Using r2SCAN in VASP, we search for the pressure at which the lattice parameter a of AgCl (rock salt) equals 5.420 Å within 0.008 Å. The available runs cover 0, 2, 4 and 6 GPa, and no other settings.

The calculation at 0 GPa comes out at 5.541 Å. We move to 2 GPa, since the value so far is too high and pressure usually shortens the lattice parameters. This run gives 5.476 Å.

Fitting a straight line through the last two runs gives about 3.7 GPa for the target. The next run is therefore at 4 GPa, the nearest available setting, and gives 5.421 Å. With 5.421 Å at 4 GPa, the target of 5.420 Å is met after three runs.